Among 11 crystals of space group Cm, the aim was to find one with a minimum direct gap of 0.706 eV, within 0.100 eV. Each candidate was calculated separately with PBE in the unnamed plane-wave code.

Before the search began, the mean atomic mass of each candidate was known. It is given below.

```
candidate    mean atomic mass (u)
Ba4Cu2S3O3                  68.38
Sc3AlGa2N6                  32.11
TaBi2PO8                    63.16
MgZn4CdO6                   41.19
TaNb2N3                     68.13
Mg2InAgSe4                  73.40
Al3InO6                     29.18
Zn2Al3GaO8                  29.24
Zn3CdTe2SeS                 84.35
Y2GeSnO7                    43.74
Sn4Se5S3                    80.49
```

Earlier results showed a trend for crystals of space group Cm: those with a higher mean atomic mass mostly had a smaller minimum direct gap. This guided which candidate was tried.

The first candidate was Ba4Cu2S3O3, with a calculated minimum direct gap of 0.346 eV.

Because the result was too low, the search turned to a lower mean atomic mass. TaBi2PO8, with a mean atomic mass of 63.16 u, gave 3.163 eV.

A straight line through the last two results put the target at a mean atomic mass of about 67.71 u. Of the remaining candidates, TaNb2N3 came closest, with 68.13 u, and it gave 0.661 eV.

This was the crystal that was being looked for, so the search ended.